Density of MnCo4Ni3 (P-4m2) as a function of biaxial strain in the (100) plane

At which biaxial strain in the (100) plane does the density of MnCo4Ni3 (P-4m2) reach 9.029 g/cm³, within 0.020 g/cm³? PBEsol calculations in VASP 6.6.1 are used to find out. No settings other than -3, -1.5, 0, +1.5 and +3 % can be run.

We start at −3 % and obtain 9.404 g/cm³. Because stretching a crystal usually lowers its density, a value that is too high points to 0 % as the next setting. That run gives 9.135 g/cm³.

A straight line through the last two runs reaches the target at about +1.2 %. The nearest available setting is +1.5 %, which gives 9.024 g/cm³. That matches the target of 9.029 g/cm³ within the tolerance, and the search stops here.

All runs described above are listed below in the order they were made.

| strain (%) | density (g/cm³) |
|---|---|
| −3 | 9.404 |
| 0 | 9.135 |
| 1.5 | 9.024 |